## Searching among crystals of three elements for a crystal with a target degree of spin polarisation near the Fermi level

This experiment searches 11 crystals of three elements for a degree of spin polarisation near the Fermi level of 43.7 %, allowing 3.0 % either way. Each candidate is calculated separately with RPBE, using VASP 6.6.1. All calculations start from structures that were relaxed earlier with PBEsol. As a guide, the mean atomic mass of each candidate, already known, is listed in the following table.

| candidate | structure | mean atomic mass (u) |
|---|---|---|
| TiMnRh2 | Heusler | 77.16 |
| BaMnSb2 | I4/mmm | 108.95 |
| CrGaF5 | Immm | 30.96 |
| CrInF5 | Immm | 37.40 |
| MnFe2Co | P4mm | 56.39 |
| LaFeNi4 | P-6m2 | 71.59 |
| VSeO | Pmn2_1 | 48.64 |
| FeCo6Pt | P4/mmm | 75.57 |
| LuMnRh2 | Heusler | 108.93 |
| MnCo4Ni3 | P-4m2 | 58.34 |
| Co3NiCu | R3m | 59.81 |

Among crystals of three elements, a higher mean atomic mass has mostly gone together with a lower degree of spin polarisation near the Fermi level in earlier results. The search uses this as a guide.

We start with CrInF5. Its degree of spin polarisation near the Fermi level comes out as 100.0 %. The value is too high, so the search turns to a higher mean atomic mass: FeCo6Pt, at 75.57 u, gives 69.4 %. A linear estimate from the last two results places the target near a mean atomic mass of 107.63 u. The closest remaining candidate is LuMnRh2, with 108.93 u, which yields 43.2 %. This crystal is the one that was looked for, so the search ends here.